**Search among crystals of three elements for a target cohesive energy**

Target: a cohesive energy of 2.461 eV/atom, within 0.090 eV/atom. Candidates: 11 crystals of three elements. Each is calculated in turn with AFQMC in the unnamed code. Structures were relaxed with r2SCAN+D3(BJ) before these calculations.

The mean atomic mass is known for all candidates and is given here.

| candidate | mean atomic mass (u) |
|---|---|
| SeCO (R3m) | 35.7 |
| SbTeI (P3m1) | 125.4 |
| SiSeS (P2/m) | 46.4 |
| BiTeI (P3m1) | 154.5 |
| CSO (R3m) | 20.0 |
| Si2TeS3 (Cm) | 46.7 |
| SiTeS (Ima2) | 62.6 |
| AsTeI (P3m1) | 109.8 |
| SnSeS (P2/m) | 76.6 |
| TeCO (R3m) | 51.9 |
| PTeI (P3m1) | 95.2 |

For crystals of three elements, earlier results indicate that the cohesive energy is mostly lower where the mean atomic mass is higher. The search uses this to decide which candidate to try.

The first candidate is SnSeS. Its cohesive energy is 3.471 eV/atom. That is too high. So the next candidate has a higher mean atomic mass: SbTeI, with 125.4 u. It gives 2.446 eV/atom. This crystal meets the target. Done.